For Na4ZnCdS4 (I222), I look for the thickness of a film with (001) faces that brings the minimum direct gap to 2.04 eV, with a tolerance of 0.01 eV. Each run is an LDA calculation in CP2K. For the structures themselves I relied on a prior relaxation with r2SCAN. For this question, I am limited to 5.4, 10.9, 16.3 and 21.8 Å.

I begin at 21.8 Å, which gives 1.86 eV. My first run used a setting at the end of the range, and its value came out too low. Only settings on one side remain, so I try 10.9 Å next, which gives 1.92 eV. The direction was right and the step too small. At 5.4 Å, further on, the value is 2.04 eV. That is close enough to the target of 2.04 eV, and I stop after three runs.